Which of 10 crystals that contain yttrium had a band gap of 1.59 eV, within 0.06 eV? We calculated one candidate after another with B3LYP in the unnamed code. All structures had first been relaxed with PBEsol.

The table gives the mean atomic mass of each candidate, known in advance.

```
candidate	structure	mean atomic mass (u)
YGaN2	R-3m	46.7
Y2Al2InN5	R3m	41.7
YScInN3	P3m1	48.5
YSc3AlN5	I4mm	32.1
Cs2YAgBr6	Fm-3m	94.2
YSc3InN5	I4mm	40.9
YSc3GaN5	I4mm	36.4
YScAlN3	P3m1	33.8
YSc2AlN4	Cm	32.7
YScGaN3	P3m1	40.9
```

In earlier results for crystals that contain yttrium, the band gap was mostly larger when the mean atomic mass was higher. The candidates were chosen with this in mind.

The first candidate was Cs2YAgBr6, with a band gap of 5.04 eV. The value exceeded the target, so we moved to a lower mean atomic mass and took YScAlN3 (33.8 u), which gave 1.80 eV. Since the result was too high, we chose YSc3AlN5, with a lower mean atomic mass of 32.1 u. It gave 1.57 eV. This was the crystal the search had been looking for, found after three runs.